Among 10 crystals of space group Cmmm that contain nitrogen, I looked for one with a density of states near the Fermi level of 0.168 states/eV per atom (within 0.010 states/eV per atom), calculating the candidates one after another with PBE in SIESTA 5.4.2. Before these calculations, all structures had been relaxed with PBEsol.

The mean atomic mass, known beforehand for all candidates, is given in the table below.

| candidate | mean atomic mass (u) |
|---|---|
| Hf4CN3 | 96 |
| Ti3MoN4 | 37 |
| Hf4C3N | 96 |
| TaNF | 71 |
| Zr3MoN4 | 53 |
| HfCr3N4 | 49 |
| Mn2Co2N | 48 |
| NbNF | 42 |
| VNF | 28 |
| Hf3MoN4 | 86 |

In earlier results for crystals of space group Cmmm that contain nitrogen, those with a higher mean atomic mass have mostly had a lower density of states near the Fermi level, and this guides the choice here.

1. For the first candidate, Mn2Co2N, the calculated density of states near the Fermi level is 0.695 states/eV per atom.
2. The result is too high, so a crystal whose mean atomic mass is higher comes next. That is Hf4C3N (96 u), which gives 0.162 states/eV per atom.

Since this meets the target value 0.168 states/eV per atom, the search is finished.